## Finding the strain along [001] under uniaxial stress that gives Al2GaP3 (I-4m2) a target minimum direct gap

Target: a minimum direct gap of 2.11 eV ± 0.01 eV for Al2GaP3 (I-4m2). The setting varied is strain along [001] under uniaxial stress, and each run is an r2SCAN+D3(BJ) calculation in GPAW. The available settings are limited to -0.8, 0, +0.8 and +1.6 %.

At +1.6 %, the starting point, the result is 2.25 eV.

The first run used a setting at one end of the available range, and its value was too high. Only settings on one side therefore remain, and the next is 0 %, which gives 2.19 eV.

The direction was correct but the step too short. A run at -0.8 % returns 2.11 eV.

The value is accepted, being within the tolerance, and the search ends.